# Tuning the maximum zone-centre phonon frequency without LO shift of Si (P6_3/mmc) by biaxial strain in the (0001) plane

Problem: find the biaxial strain in the (0001) plane at which the maximum zone-centre phonon frequency without LO shift of Si (P6_3/mmc) reaches 492 cm⁻¹ within 1 cm⁻¹. The maximum zone-centre phonon frequency without LO shift is calculated with PBEsol in Quantum ESPRESSO. Runs can be performed at 0, +1.2, +2.4 and +3.6 %, and at no other setting.

At 0 % the calculation yields 504 cm⁻¹.

With +2.4 %, the next run gives 492 cm⁻¹. This setting was chosen because the first run, made at the outermost available setting, gave a value above the target, which leaves settings on one side only. The result lies within the tolerance, so the search ends here.